The task is to find, among 11 crystals that contain scandium, a crystal whose volume per atom is 17.4 Å³ within 0.5 Å³. The calculations use r2SCAN in VASP. They are done one candidate at a time. We already know the mean atomic mass of every candidate. It is listed below:

```
candidate,mean atomic mass (u)
ScCl3 (ReO3 type),37.8
ScInAg2S4 (I-4),63.0
Sc3AlN4 (P2_1/m),27.2
ScPdSn (half-Heusler),90.0
Na3ScF6 (P2_1/c),22.8
LaSc5Al2O12 (Cm),30.5
ScAgSi (P-62m),60.3
Sc3Al2BN6 (Amm2),23.6
ScNiAs (half-Heusler),59.5
ScCr2 (P6_3/mmc),49.6
ScAlIn2N4 (Cmmm),44.7
```

Earlier results for crystals that contain scandium show a trend. Those with a higher mean atomic mass mostly have a larger volume per atom. We use this to guide the choice.

First candidate: ScCr2, with a volume per atom of 14.7 Å³. We are below the target. We pick a crystal with a higher mean atomic mass. That is ScNiAs, with 59.5 u, and it gives 16.3 Å³. Drawing a straight line through the last two results gives about 66.3 u for the mean atomic mass. Of those left, ScInAg2S4 (63.0 u) is nearest: 24.4 Å³. Above the target, so we move to a lower mean atomic mass. ScAgSi (60.3 u) yields 17.7 Å³. This is the crystal we wanted. No further candidates are needed.